Calculations with PBEsol in GPAW determine which pressure brings the isotopically pure lattice thermal conductivity at 300 K of BP (wurtzite) to 536.39 W/(m K), within 6.00 W/(m K). The available settings are restricted to 0, 1.5, 3 and 6 GPa.

At 1.5 GPa, the first calculation yields 508.32 W/(m K). Below target. To find the direction, the next run is made at 6 GPa, which gives 599.02 W/(m K). A straight line through the two latest results gives about 2.9 GPa. The nearest setting that can be used is 3 GPa. It gives 538.35 W/(m K). This meets the target of 536.39 W/(m K) within the tolerance, and the search is complete after three runs.